Question: which of 15 crystals of three elements reaches a formation energy of −3.06 eV/atom, to within 0.10 eV/atom? Candidates are run one after another with mBEEF in VASP.

From earlier calculations, the candidates have the following values of mean nearest-neighbour distance:

<table>
<tr><th>candidate</th><th>mean nearest-neighbour distance (Å)</th></tr>
<tr><td>HfVO4 (P-42_1m)</td><td>1.942</td></tr>
<tr><td>SrCa2As2 (P-3m1)</td><td>3.006</td></tr>
<tr><td>Hf3Nb3B4 (Amm2)</td><td>2.231</td></tr>
<tr><td>TiRhAs (half-Heusler)</td><td>2.521</td></tr>
<tr><td>CdSiO3 (R-3c)</td><td>1.902</td></tr>
<tr><td>Zr2TaSi2 (P4/mbm)</td><td>2.570</td></tr>
<tr><td>TiSiO4 (I-4m2)</td><td>1.791</td></tr>
<tr><td>Ti3NbMo4 (P4/mmm)</td><td>2.729</td></tr>
<tr><td>InSbF6 (R-3)</td><td>2.028</td></tr>
<tr><td>Ta2VC3 (P-3m1)</td><td>2.160</td></tr>
<tr><td>AlAuS2 (P6_3/mmc)</td><td>2.313</td></tr>
<tr><td>YAgO2 (R-3m)</td><td>2.114</td></tr>
<tr><td>GaNi4Ge3 (Im-3m)</td><td>2.510</td></tr>
<tr><td>Nb6AlSn (Pm-3)</td><td>2.615</td></tr>
<tr><td>NbCo2Ru (P4/mmm)</td><td>2.598</td></tr>
</table>

For crystals of three elements, earlier results point to a rule: a larger mean nearest-neighbour distance usually means a higher formation energy. That guides the choice of candidates.

The first candidate is Zr2TaSi2, with a formation energy of −0.81 eV/atom.

Since that is too high, we pick TiSiO4, whose mean nearest-neighbour distance is smaller at 1.791 Å. Its result is −3.04 eV/atom.

That matches the target of −3.06 eV/atom, so the search ends here.